### Screening single layers for electron affinity

Among 12 single layers, which has an electron affinity of 2.7 eV, within 0.2 eV? We calculate the electron affinity for one candidate after another with r2SCAN+D3(BJ) in the unnamed code. From earlier calculations, the candidates have the following band gap:

| candidate | band gap (eV) |
|---|---|
| Hf3SeS5 | 1.408 |
| Nb3ReSe8 | 0.214 |
| Sb4Se3S3 | 0.731 |
| SbS2 | 1.674 |
| Hf3Se5S | 1.042 |
| As2Te2S | 1.126 |
| In2Se3 | 1.694 |
| Sb2Te3 | 0.946 |
| GaTeCl | 2.725 |
| ZnH2O2 | 2.941 |
| AlHO2 | 5.076 |
| SiS | 0.497 |

The choice is guided by a trend seen in earlier results for single layers: a larger band gap mostly comes with a smaller electron affinity.

The first run concerns GaTeCl and gives 4.1 eV. The result exceeds the target. We therefore choose AlHO2, whose band gap is larger (5.076 eV), and obtain 0.9 eV. The result falls short of the target. We therefore choose ZnH2O2, whose band gap is smaller (2.941 eV), and obtain 1.1 eV. After three runs, the interval for band gap has narrowed to 2.725 eV to 2.941 eV. This follows from the results and from the rule used to choose each candidate. Since no untried candidate lies in the interval, no further run is made. The closest value found was 4.1 eV, obtained for GaTeCl.